The question addressed here is at which share of Mn replaced by Fe the lattice parameter c of MnCoP (P-62m) reaches 3.448 Å, within 0.005 Å, and calculations with UPET at the PET-OMat-S level are used to answer it. In practice this question can only be addressed at 0, 33.3, 66.7 and 100 %, since these are the only settings at which runs are possible.

The search begins at 0 %, where the result is 3.438 Å.

A value that is too low at the very end of the range leaves only the settings on one side to be tried, and the search accordingly moved to 33.3 %, where the result was 3.465 Å. No available setting satisfies the target of 3.448 Å. The results for the adjacent settings 0 % and 33.3 % lie on either side of it without coming within the tolerance, and the nearer of them, 0 %, gives 3.438 Å. Interpolating linearly between the two suggests that the target would be reached at about 12 %.